Search over share of Sn replaced by Si for a chosen bulk modulus of SnO2 (rutile)

The task is to find the share of Sn replaced by Si at which the bulk modulus of SnO2 (rutile) reaches 234 GPa, within 8 GPa. Each run is a PBEsol calculation in VASP. The workflow accepts 0, 25, 50, 75 and 100 % as settings and no others.

The initial run is made at 75 % and gives 256 GPa. With one result too high and no direction known, the next run goes to 25 %. It gives 205 GPa.

The linear estimate from the last two runs is about 53 %. The run at 50 %, the closest available setting, gives 216 GPa. Between 50 % and 75 % the result passes the target of 234 GPa, but both values stay outside the tolerance and no further setting is available. The best result is 216 GPa, at 50 %. A straight line through the two results reaches the target at about 61 %.